## Matching a wanted Debye temperature within crystals of three elements

We search 11 crystals of three elements for a Debye temperature of 258.3 K, within 30.0 K. Each candidate is calculated in turn with PET-OMAD-S in UPET 0.3.1.

The mean atomic mass of each candidate is already known. The table lists it.

```
candidate          mean atomic mass (u)
TiMo2B6 (R-3m)                     33.8
Zn3TeS2 (Cmc2_1)                   64.6
Mg3ZnS4 (P-43m)                    33.3
SiGeO4 (I4_1md)                    27.5
RbInTe2 (I4/mcm)                  113.9
SrAu2Si2 (I4/mmm)                 107.5
Hg5TeSe4 (I-4m2)                  144.6
VWC2 (P-6m2)                       64.7
Al4Sb3P (Amm2)                     63.0
TaNbN2 (P4/mmm)                    75.5
GaAlSb2 (Pmc2_1)                   85.1
```

Among crystals of three elements, earlier results link a higher mean atomic mass to a lower Debye temperature in most cases. This guides the search.

The first candidate is TaNbN2. Its Debye temperature comes out at 546.8 K.

This is too high. So a crystal with a higher mean atomic mass is next: RbInTe2, with a mean atomic mass of 113.9 u. It gives 131.4 K.

A linear estimate from the last two results points to a mean atomic mass near 102.2 u. The closest remaining candidate is SrAu2Si2 (107.5 u). Its result is 268.4 K.

This is the crystal that was looked for. The search took three runs.